Finding a target transverse speed of sound among crystals of space group Pm-3m

The goal is to find, among 13 crystals of space group Pm-3m, one with a transverse speed of sound of 3.048 km/s ± 0.100 km/s. Each candidate is calculated with PET-MAD-S 1.6 in UPET. Known values of volume per atom from earlier calculations are collected here for all candidates.

| candidate | volume per atom (Å³) |
|---|---|
| Ca3SbCl3 | 30.01 |
| BaB6 | 11.12 |
| Ta3MoC4 | 10.91 |
| CaB6 | 10.05 |
| Y3MgN | 23.08 |
| SrB6 | 10.48 |
| Na4BrF3 | 16.78 |
| Y3TlP4 | 23.27 |
| Lu4Se3S | 21.48 |
| Ca3AsCl3 | 27.14 |
| Li4Mg8GaAg3 | 18.05 |
| Ti3TaC4 | 10.47 |
| In4SeS3 | 23.16 |

Among crystals of space group Pm-3m, a larger volume per atom has mostly gone with a lower transverse speed of sound in earlier results. The search uses this to pick candidates.

Starting with BaB6, we obtain a transverse speed of sound of 5.112 km/s. Above the target, so the search turns to a larger volume per atom. Lu4Se3S, at 21.48 Å³, yields 2.001 km/s. A straight line through the two latest results suggests a volume per atom of about 17.99 Å³. The next run is for Li4Mg8GaAg3, at 18.05 Å³, and gives 2.986 km/s. This crystal meets the target of 3.048 km/s within tolerance, so the search stops.